# Search over share of Si replaced by P for a target lattice parameter a in Si7Ge4Sn (Cm)

For Si7Ge4Sn (Cm), the share of Si replaced by P was sought at which the lattice parameter a equals 20.5709 Å to within 0.0100 Å, using UPET 0.3.1 with PET-OMAD-S. Runs can be carried out at 0, 3.57, 7.14 and 14.29 % and at no other settings.

The search was started at 3.57 %, where a value of 20.5330 Å was obtained. A value below the target was obtained, and one run alone gives no direction, so 7.14 % was tried next, with the result 20.4769 Å. A linear estimate from the last two results places the target near 1.2 %. The closest available setting is 0 %, which gave 20.5689 Å. This is within the tolerance of the target, and the search was ended after three runs.

The sequence of runs is reproduced in the table that follows.

| share replaced (%) | a (Å) |
|---|---|
| 3.57 | 20.5330 |
| 7.14 | 20.4769 |
| 0 | 20.5689 |